## Selection of selenium-doped crystals with a given change in volume per atom

Which of 11 selenium-doped crystals has a change in volume per atom of 1.198 %, within 0.100 %? The change in volume per atom is calculated with PBEsol in the unnamed code, one candidate at a time. The table below lists the distance to the site's neighbours of each candidate from earlier calculations.

| candidate | crystal structure | defect | mean distance to neighbours (Å) |
|---|---|---|---|
| GaP | wurtzite | Se-doped, cell of 48 atoms | 2.5574 |
| AuSnSb | P2_13 | Se-doped, cell of 24 atoms | 2.7256 |
| AlIn3Sb3N | R3m | Se-doped, +1.2% biaxial strain in the (0001) plane, cell of 32 atoms | 2.5445 |
| GaIn7Sb7As | Cm | Se-doped, cell of 32 atoms | 2.7884 |
| GaN | wurtzite | Se-doped, cell of 36 atoms | 2.1855 |
| GaInP2 | Cm | Se-doped, cell of 36 atoms | 2.5501 |
| InTe | I4/mcm | Se-doped, +1% biaxial strain in the (001) plane, cell of 32 atoms | 2.6347 |
| ZrTe | WC type | Se-doped, cell of 36 atoms | 2.8084 |
| GaAs | Pa-3 | Se-doped, cell of 32 atoms | 2.5759 |
| MgAl2O4 | spinel | Se-doped, cell of 56 atoms | 2.3675 |
| MgCd5S6 | P3m1 | Se-doped, cell of 36 atoms | 2.6126 |

Earlier results for selenium-doped crystals show that those with a larger distance to the site's neighbours mostly have a smaller change in volume per atom. This trend guides the choice of candidates. We start with Se-doped ZrTe, which gives -0.891 %. The value is too low, so we turn to Se-doped AlIn3Sb3N, whose distance to the site's neighbours is smaller at 2.5445 Å. Its result is 2.331 %. From a straight line through the two latest results, the target corresponds to a distance to the site's neighbours of roughly 2.6373 Å. Among the remaining crystals, Se-doped InTe (2.6347 Å) is closest. Its result is -0.417 %. A straight line through the last two results puts the target at a distance to the site's neighbours of about 2.5817 Å. Of the remaining candidates, Se-doped GaAs comes nearest (2.5759 Å) and gives 1.051 %. A linear estimate from the last two results places the target near a distance to the site's neighbours of 2.5700 Å. The closest remaining candidate is Se-doped GaP, at 2.5574 Å, with 1.118 %. This crystal satisfies the tolerance and is the one looked for, and the search concludes after five runs.